The density of Ga6PN5 (Cm) depends on the biaxial strain in the (001) plane. Which biaxial strain in the (001) plane gives 5.303 g/cm³, within 0.020 g/cm³? MACE-MPA-0 calculations in MACE 0.3.16 are used to find out. Runs are available only at 0, +1.5, +3 and +4.5 %.

Run 1 at +1.5 % gives 5.404 g/cm³. So far the value is too high. The search moves to +4.5 % because stretching a crystal usually lowers its density. Result: 5.206 g/cm³. The last two runs, joined by a straight line, point to about +3.0 %. The closest available setting is +3 %, which gives 5.303 g/cm³. That is close enough to 5.303 g/cm³. Search done after three runs.

The table below gives every run described above, in order.

\begin{tabular}{lr}
\hline
strain (\%) & density (g/cm³) \\
\hline
1.5 & 5.404 \\
4.5 & 5.206 \\
3 & 5.303 \\
\hline
\end{tabular}